Which pressure gives CaHf2PbO6 (P4/mmm) a volume per atom of 13.41 Å³, within 0.02 Å³? This is found by calculation, with PBE in CP2K 2026.2. The choice is restricted to 0, 1.5, 3 and 6 GPa.

A first run is made at 0 GPa. It gives 13.85 Å³. 3 GPa is tried next because the value so far is too high and pressure lowers the volume per atom. The result is 13.62 Å³.

A straight line through the last two runs reaches the target at about 5.7 GPa. The nearest available setting, 6 GPa, gives 13.40 Å³. The result is within the tolerance. The search is complete after three runs.